# Selection by minimum direct gap among crystals that contain selenium

Target for this search: a minimum direct gap of 0.518 eV, within 0.100 eV, among 9 crystals that contain selenium. The candidates are calculated one by one with r2SCAN in VASP. The geometries were not relaxed in these calculations but taken from an earlier relaxation with PBEsol.

For all candidates, the mean atomic mass is available in advance. The values are as follows.

| candidate | structure | mean atomic mass (u) |
|---|---|---|
| In2CdSe4 | spinel | 94.0 |
| Mg3Zn4Se4S3 | Imm2 | 53.3 |
| Zn3Be2SeS4 | R3m | 42.1 |
| SiSe2 | C2 | 62.0 |
| SrSeO4 | F-43m | 38.4 |
| BaMo2Se2O11 | Cmc2_1 | 41.4 |
| ZrCu2PbSe4 | Pm | 92.7 |
| Cd6Sn2TeSe7 | Pm | 99.5 |
| CdSe | wurtzite | 95.7 |

The choice is guided by a trend seen in earlier results for crystals that contain selenium: where the mean atomic mass is higher, the minimum direct gap is mostly smaller.

For BaMo2Se2O11, the first candidate, the calculation gave 2.822 eV. The value lies above the target. The next calculation was for ZrCu2PbSe4, which has a higher mean atomic mass (92.7 u), and the result was 0.456 eV. The result matches the target of 0.518 eV, so this is the crystal that was looked for. The search took two runs.